Which of these 9 crystals that contain nitrogen has a density of 12.94 g/cm³, within 0.10 g/cm³? We find out by calculating one candidate after another with PET-OMAD-S in UPET 0.3.1.

The mean atomic mass of every candidate is already known:

```
candidate	mean atomic mass (u)
WMoN2 (Cm)	77
Nb5C2N3 (R-3m)	53
TiMoN2 (P6_3/mmc)	43
Al3P2N (P3m1)	26
MgSnN2 (R3m)	43
TiMoN2 (R3m)	43
Al4As3N (Pm-3m)	43
LaGa2N3 (P-3m1)	53
Sc6AlGa3N10 (Amm2)	32
```

Earlier results on crystals that contain nitrogen link the two properties. Where the mean atomic mass is higher, the density is mostly higher as well, and this guides which candidate to try. The first run, for TiMoN2 (P6_3/mmc), gives 7.43 g/cm³. Too low, so we go to a higher mean atomic mass: WMoN2 (77 u), which gives 12.87 g/cm³. This crystal meets the condition, and the search ends here.